# Which strain along [001] under uniaxial stress gives TiSi (Pnma) the wanted mean nearest-neighbour distance

At which strain along [001] under uniaxial stress does TiSi (Pnma) have a mean nearest-neighbour distance of 2.4953 Å, within 0.0003 Å? The calculations below, done with PET-OMat-S in UPET 0.3.1, answer this. The available settings for runs are 0, +1, +2 and +3 %, and no others.

The first run, at 0 %, gives 2.4877 Å. The value so far is too low. Since stretching a crystal usually moves its atoms apart, the next run was +2 %, which gave 2.4953 Å. That is within the tolerance of the target, so the search ends here.